**WMoSe4 (single layer): biaxial strain in its plane required for a target film height**

We seek the biaxial strain in its plane at which the film height of WMoSe4 (single layer) reaches 3.304 Å within 0.004 Å, using calculations with GFN1-xTB in tblite 0.8.0. Computations were restricted to 0, +1.5, +3 and +4.5 %.

The calculation at +1.5 % comes first and gives 3.330 Å. This is too high, and one run does not show which way to go, so a second run is made at +3 %. It gives 3.303 Å. This is within tolerance of the target, and the search ends.